## Which of the crystals of four elements has the wanted minimum direct gap

The search covers 11 crystals of four elements, looking for a minimum direct gap of 2.11 eV give or take 0.20 eV. Each candidate is calculated in turn, with HSE06@PBE in GPAW 26.7.0. The structures had been relaxed beforehand with PBE.

The table lists the mean atomic mass of each candidate, which is already known.

```
candidate           mean atomic mass (u)
LiCdPO4 (I-4)                      30.62
BaSrMg4Bi4 (P-3m1)                115.81
In2Sb2Te5Se (Cm)                  119.01
Li3Al2GaO6 (P31m)                  20.04
Cs4NbTlBr12 (R-3m)                 99.32
CaHfTa2O8 (P2)                     59.04
SiGe2SnO8 (P3)                     35.00
YGa6InN8 (P-42m)                   45.88
SrSnBi2O6 (R32)                    72.03
CaSn2PbO6 (Amm2)                   58.07
Rb3BiSbCl9 (P3m1)                  64.73
```

For crystals of four elements, earlier results link a higher mean atomic mass with a smaller minimum direct gap in most cases. That trend steers the choice of candidate. The search starts with Li3Al2GaO6, whose minimum direct gap comes out at 3.04 eV. Too high. The next candidate should have a higher mean atomic mass, so SiGe2SnO8 (35.00 u) is tried. It gives 4.86 eV. Against the rule of thumb, SiGe2SnO8 ends up further from the target. Clearly mean atomic mass is not the only factor. The search goes on. Since the value is too high, Cs4NbTlBr12 is chosen for its higher mean atomic mass of 99.32 u. Its result is 2.02 eV. The crystal matches the target of 2.11 eV, so no further crystals need checking.